### Finding a crystal with a given band gap among crystals with the wurtzite structure

We look for a crystal with a band gap of 1.077 eV, within 0.090 eV, among 9 crystals with the wurtzite structure. Each candidate is calculated separately with r2SCAN, using VASP. The crystal structures used here had been relaxed beforehand with PBE. The mean atomic mass of each candidate is known beforehand and appears in the table below.

\begin{tabular}{lr}
\hline
candidate & mean atomic mass (u) \\
\hline
InSi & 71.45 \\
NbP & 61.94 \\
InSb & 118.29 \\
SiC & 20.05 \\
GaP & 50.35 \\
AlP & 28.98 \\
InP & 72.90 \\
CrSe & 65.48 \\
BP & 20.89 \\
\hline
\end{tabular}

Earlier results for crystals with the wurtzite structure show that those with a higher mean atomic mass mostly have a smaller band gap. This trend guides the choice of the next candidate.

We begin with SiC, for which the calculation gives 2.684 eV.

The result lies above the target, so the next choice is InSi, with a higher mean atomic mass of 71.45 u. This gives 0.000 eV.

A straight line through the last two results puts the target at a mean atomic mass of about 50.82 u. Of the candidates left, GaP (50.35 u) comes nearest, and it gave 1.646 eV.

A straight line through the last two results puts the target at a mean atomic mass of about 57.64 u. Of the crystals left, NbP comes nearest (61.94 u), and it gives 0.000 eV.

The search for a crystal with a target of 1.077 eV stops here without a result. Judging from the computed values and the guiding rule, such a crystal would need a mean atomic mass between 50.35 u and 61.94 u, and no candidate left to try lies in that interval. The nearest value came from GaP, which reached 1.646 eV.